## Finding the pressure that gives CdTe (wurtzite) its wanted band gap

For CdTe (wurtzite), we search for the pressure that brings the band gap to 1.830 eV, within 0.020 eV. Each run uses mBJ in VASP. We use crystal structures that r2SCAN relaxed beforehand. Only the settings 0, 1.5, 3, 4.5 and 6 GPa are available for a run, and the search stays within them.

The search begins at 0 GPa, which gives 1.762 eV.

The search starts at the end of the available range, but the value there is too low. As a result, every remaining candidate lies on one side, and 3 GPa comes next. It yields 1.952 eV.

The last two runs, joined by a straight line, point to about 1.1 GPa. At 1.5 GPa, the nearest available setting, we find 1.868 eV.

The search ends without a setting that fits. The results for the neighbours 0 GPa and 1.5 GPa enclose the target of 1.830 eV, but each misses it by more than the tolerance. The best available choice is 1.5 GPa, which gives 1.868 eV, while a straight line between the two points reaches 1.830 eV at about 1.0 GPa.